# Search among crystals of space group R3m that contain arsenic by minimum direct gap

Which of 10 crystals of space group R3m that contain arsenic has a minimum direct gap of 0.47 eV, within 0.03 eV? The minimum direct gap is calculated for one candidate at a time with r2SCAN+rVV10 in the unnamed code.

Earlier calculations give the following values of formation energy for the candidates.

```
candidate,formation energy (eV/atom)
Ga5As3P2,-0.461
SiPbAs2,0.051
SnPbAs2,-0.002
In5As3P2,-0.351
AlGaSbAs,-0.350
Al4SbAsP2,-0.518
ZnInAsTe,-0.435
Ga2In3As3P2,-0.354
Al3GaInAs5,-0.506
As4Te3S3,-0.066
```

Among crystals of space group R3m that contain arsenic, a higher formation energy has mostly gone with a smaller minimum direct gap in earlier results, and the search uses this as a guide. The first candidate is SnPbAs2, with a minimum direct gap of 0.68 eV. This is too high, so a crystal with a higher formation energy comes next: SiPbAs2, whose formation energy is 0.051 eV/atom. It gives 0.48 eV. This is the crystal that was looked for, and the search ends here.